Using SevenNet-l3i5 in SevenNet, we look for the pressure that brings the lattice parameter c of TiSnC2 (R-3m) to 15.5620 Å, within 0.0070 Å. The runs can only be made at the following settings: 0, 1.5, 3 and 6 GPa.

The search begins with a run at 0 GPa, which gives 15.6010 Å.

To correct a value that is too high, we use the fact that pressure usually shortens the lattice parameters. This leads to 1.5 GPa, and the run gives 15.5633 Å. Since this is close enough to 15.5620 Å, the search is complete.